Searching crystals of space group P4/mmm that contain oxygen for a given shear modulus

The question is which of 12 crystals of space group P4/mmm that contain oxygen has a shear modulus of 95.61 GPa, within 3.00 GPa. I calculated the shear modulus one candidate at a time with MACE-MPA-0 in MACE 0.3.16.

Here is the mean nearest-neighbour distance for each candidate, taken from earlier calculations:

| candidate | mean nearest-neighbour distance (Å) |
|---|---|
| Pt2SeO | 2.4727 |
| Sr3Zr2SnO9 | 2.2450 |
| MoTe3O12 | 1.9084 |
| CsLiNb2O6 | 2.2038 |
| CsGaRe2O6 | 2.0193 |
| RbKSb2O6 | 2.1945 |
| Sc2BiIO4 | 2.2150 |
| Ba2Sn3PbO9 | 2.2483 |
| Ba2FeSnO6 | 2.1947 |
| PrTiSO2 | 2.2306 |
| ZrHgSeO2 | 2.3662 |
| KLaNb2O6 | 2.1913 |

Among crystals of space group P4/mmm that contain oxygen, a larger mean nearest-neighbour distance has mostly gone with a lower shear modulus in earlier results. I relied on that when picking candidates.

I started with CsLiNb2O6, which gives 88.57 GPa. To bring the value up, KLaNb2O6 is chosen for its smaller mean nearest-neighbour distance (2.1913 Å). Result: 65.32 GPa. That result for KLaNb2O6 goes against the trend, so the mean nearest-neighbour distance alone doesn't decide it. I continued from this point. To bring the value up, CsGaRe2O6 is chosen for its smaller mean nearest-neighbour distance (2.0193 Å). Result: 57.97 GPa. That result for CsGaRe2O6 goes against the trend, so the mean nearest-neighbour distance alone doesn't decide it. I continued from this point. To bring the value up, MoTe3O12 is chosen for its smaller mean nearest-neighbour distance (1.9084 Å). Result: 98.23 GPa. So this is the crystal I was looking for.